At which biaxial strain in the (001) plane does the maximum zone-centre phonon frequency without LO shift of WMoO6 (P4/mmm) come to 919.58 cm⁻¹, within 4.00 cm⁻¹? This is determined below with PBE in VASP 6.6.1. The settings considered here are restricted to 0, +0.5, +1 and +1.5 %.

The search is begun at 0 %, where 966.69 cm⁻¹ is found. The first calculation used the setting at one end of the range and gave a value above the target. The search was accordingly restricted to the remaining side, where +0.5 % yielded 942.26 cm⁻¹. A linear estimate from the last two runs places the target near +0.96 %. The closest setting available is +1 %, and it yields 918.01 cm⁻¹. With this value, the target of 919.58 cm⁻¹ is met within the tolerance, so the search was ended after three runs.